Search over biaxial strain in the (001) plane for a chosen minimum direct gap of TiO2 (I4_1/amd)

We want the biaxial strain in the (001) plane at which TiO2 (I4_1/amd) has a minimum direct gap of 2.68 eV, to within 0.02 eV. To find it we run PBEsol in VASP 6.6.1 at several settings. Runs are possible only at -3, -1.5, 0, +1.5 and +3 %.

We start at 0 % and get 2.41 eV.

We are below the target and do not yet know which way to move. So the next run is at +3 %, which gives 2.27 eV.

We moved in the wrong direction. The next run is at −1.5 %, on the other side, and gives 2.53 eV.

Drawing a straight line through the last two points puts the target near −4.1 %. So we go to −3 %, which gives 2.67 eV.

This is within the tolerance, and the search is complete after four runs.